## Controlling the mean nearest-neighbour distance of W2MoSi6 (Fmmm) with the thickness of a film with (010) faces: a worked exercise

Problem: at which thickness of a film with (010) faces does the mean nearest-neighbour distance of W2MoSi6 (Fmmm) reach 2.5723 Å, within 0.0020 Å? We answer this with calculations using MACE-MPA-0 in MACE 0.3.16. The calculations are limited to the settings 3.9, 7.9, 11.8 and 15.7 Å.

Start with a run at 3.9 Å. This gives 2.4940 Å. A first result below the target at the outermost setting leaves only one direction open. The search therefore turns to 7.9 Å and finds 2.5653 Å. We are closer, but still short of the target. We push on to 11.8 Å and get 2.5715 Å. The tolerance is met. The search took three runs.